For ReMoS4 (P2_1/m), the question is what pressure gives a volume per atom of 17.39 Å³, within 0.10 Å³. Runs at different settings were calculated in VASP with rev-vdW-DF2. Calculations can only be carried out at the following settings: 0, 2, 4 and 8 GPa.

At 8 GPa, the first calculation gives 16.18 Å³.

At this stage the value is too low. Since pressure lowers the volume per atom, the search moved to 4 GPa, and the calculation there gave 16.91 Å³.

Following a straight line through the last two points, the target should be reached at about 1.4 GPa. At 2 GPa, the closest setting available, the result is 17.41 Å³.

With this value inside the tolerance, the search is finished.